The volume per atom of Si4SnPbC4 (P3m1) as a function of biaxial strain in the (0001) plane

The question here is which biaxial strain in the (0001) plane gives Si4SnPbC4 (P3m1) a volume per atom of 15.518 Å³, within 0.050 Å³, and we settled it with rev-vdW-DF2 calculations in VASP 6.6.1. The available runs are restricted to 0, +0.8, +1.6 and +2.4 %, and intermediate settings were not computed.

A first calculation at +2.4 % yields 15.601 Å³.

It is known that stretching a crystal usually gives it more volume. As the value so far is too high, the search turned to +0.8 %, where the result was 15.152 Å³.

With the target between the values at +0.8 % and +2.4 %, we tried +1.6 %, between the two, which yields 15.376 Å³.

No setting meets the tolerance. The target of 15.518 Å³ lies between the results at the neighbouring settings +1.6 % and +2.4 %, but neither is close enough. The nearest is +2.4 %, with 15.601 Å³, and a straight line between the two results reaches the target at about +2.10 %.

The table below lists all runs described above, in the order in which they were made.

```
strain (%)  volume per atom (Å³)
2.4                       15.601
0.8                       15.152
1.6                       15.376
```